Which of 11 crystals of space group Immm has a volume per atom of 24.8 Å³, within 0.5 Å³? I calculate the volume per atom with PBE in VASP 6.6.1, one candidate at a time. The mean atomic mass of all candidates is known beforehand. It is given in the following table.

| candidate | mean atomic mass (u) |
|---|---|
| La2Al16Co9 | 45.92 |
| Ge5SeS4 | 57.04 |
| Er6InCo2 | 137.36 |
| ZrIn2N3 | 60.48 |
| HfGe3O8 | 43.70 |
| ZrNb2N3 | 53.18 |
| Er12Mn5Pb | 138.28 |
| TiTa2C3 | 74.30 |
| HfFeSi2 | 72.63 |
| Zr2NbO6 | 41.26 |
| MnFeCo2 | 57.16 |

I choose the next candidate using a trend seen earlier for crystals of space group Immm: where the mean atomic mass is higher, the volume per atom is mostly larger as well. My first run is for MnFeCo2, and the result is 11.6 Å³. The result is below the target. Next is Er12Mn5Pb, with a higher mean atomic mass of 138.28 u, which gives 24.5 Å³. This crystal meets the target, and I end the search.